We run GPAW with PBEsol at several values of the strain along the line at right angles to a shortest lattice vector under uniaxial stress until the minimum direct gap of W2MoS6 (single layer) lies within 0.01 eV of 1.77 eV. The setup permits runs at 0, +0.8, +1.6 and +2.4 %. No intermediate or further settings enter the calculation.

We start at 0 % and obtain 1.85 eV. The value from the first run is too high. That run used an extreme setting, so the search moves to the one side left open and tries +1.6 %. The result is 1.77 eV. This is close enough to the target of 1.77 eV, and the protocol ends after two runs.